The aim is a density of 4.9 g/cm³ for ZrTiO4 (Pmma), within 0.1 g/cm³, and the share of Ti replaced by Sn needed for it is determined by calculation (HSE06, the unnamed code). The choice of setting is confined to 0, 25, 50, 75 and 100 %, as runs cannot be performed anywhere else.

A first run was made at 25 %, giving 5.2 g/cm³. A second run at 75 % was needed, because the value was too high and one run alone gives no direction. It yielded 5.8 g/cm³. Since the last step moved away from the target, a run on the other side, at 0 %, was made and gave 4.9 g/cm³. The tolerance is met, so the search is ended here.